For Na2Pt (P6_3/mmc), we search for the biaxial strain in the (10-10) plane that brings the volume per atom to 21.72 Å³. A result within 0.02 Å³ counts as a match. The method is MACE-MPA-0, and the program is MACE. Only the following settings are possible for the runs: 0, +0.5, +1 and +1.5 %.

We start at 0 %. The result is 21.48 Å³.

The result was too low, so the setting had to change. From physics, stretching a crystal usually gives it more volume. This points to +1 %, which gave 21.71 Å³.

So the target of 21.72 Å³ is met within the tolerance. It took two runs.